Calculations with PET-MAD-S 1.6 in UPET serve to locate the biaxial strain in the (001) plane at which Ta3NbO10 (Pm) reaches a density of 6.88 g/cm³, within 0.01 g/cm³. Only the settings -1.6, -0.8, 0, +0.8 and +1.6 % were available for the runs.

A first run is made at 0 % and gives 6.82 g/cm³. So far the result is too low, and because stretching a crystal usually lowers its density, the search moves to −1.6 %. There the calculation gives 6.95 g/cm³.

From a linear estimate through the last two runs, the target lies near −0.74 %, so the next run is at −0.8 %, the closest setting available. It gives 6.88 g/cm³. That result lies close enough to 6.88 g/cm³, so no further run is needed.